### Finding a wanted effective electron mass among crystals of space group Cm

In this section I look among 8 crystals of space group Cm for one whose effective electron mass is 0.149 mₑ, to within 0.010 mₑ. Each candidate was calculated in turn with r2SCAN+D3(BJ), using VASP 6.6.1. The geometries come from an earlier relaxation with r2SCAN. For each candidate I already have the band gap from previous calculations, which the following table lists.

```
candidate,band gap (eV)
Al2Ga2InAs5,1.28
Al4Ga2Sb5As,0.83
GaInH6N2F6,5.59
Al3Ga3Sb2As4,1.05
Zn3CdO4,0.75
Al5GaSb2As4,1.36
AlIn5P6,1.39
AlGaIn4As6,0.45
```

Earlier results for crystals of space group Cm show that those with a larger band gap mostly have a larger effective electron mass. I use this to guide the choice of the next candidate. The search starts with Al5GaSb2As4. Its effective electron mass is 0.350 mₑ. The result is above the target. Moving to a smaller band gap, I took AlGaIn4As6, at 0.45 eV, which gives 0.035 mₑ. A linear estimate from the last two results places the target near a band gap of 0.78 eV. The closest remaining candidate is Zn3CdO4 (0.75 eV), which gives 0.143 mₑ. That matches the target of 0.149 mₑ, and the search among the crystals is complete.